Goal: a band gap of 2.08 eV for Si2Ge3SnN8 (Pm), within 0.03 eV, by tuning the biaxial strain in the (001) plane. Calculations: PBE in CP2K 2026.2. Before these runs, the structures were relaxed with r2SCAN. For this, I am restricted to runs at 0, +1.2, +2.4 and +3.6 %.

Run 1 at 0 %: 2.43 eV. My starting point was already at the end of the range, and the result there was too high. That leaves only one direction to go, so the next run was +1.2 %, which gave 2.28 eV. Drawing a straight line through the last two points puts the target near +2.8 %. At +2.4 %, the nearest available, the result is 2.08 eV. Good enough: the result is within tolerance, and I made three runs in total.